The question here is at which pressure the volume per atom of Ba2ZrSnO6 (Fm-3m) reaches 13.66 Å³, within 0.03 Å³. I answer it with calculations using PBEsol in VASP 6.6.1. The setup allows runs at 0, 2, 4, 6 and 8 GPa, with no settings in between or beyond these.

Starting at 0 GPa, the calculation gives 14.30 Å³.

The value so far is too high. Since pressure lowers the volume per atom, the next run moves to 4 GPa, which gives 13.96 Å³.

Linearly, the last two runs point to about 7.5 GPa. The run at 8 GPa, as close as the settings allow, gives 13.67 Å³.

That is close enough to the target of 13.66 Å³, and the search stops after three runs.